# Dependence of the density of W2MoSi6 (C222) on biaxial strain in the (001) plane

This section determines the biaxial strain in the (001) plane at which the density of W2MoSi6 (C222) reaches 8.400 g/cm³, within 0.020 g/cm³. The question is answered by calculations with PBEsol in GPAW 26.7.0. Results can be obtained at 0, +1, +2 and +3 %, and at no other settings.

An initial calculation at +2 % yields 8.515 g/cm³.

The result so far is too high. The relation that stretching a crystal usually lowers its density determines the side on which the search continues, and the calculation at +3 % yields 8.399 g/cm³.

This value lies within the tolerance, and the search concludes.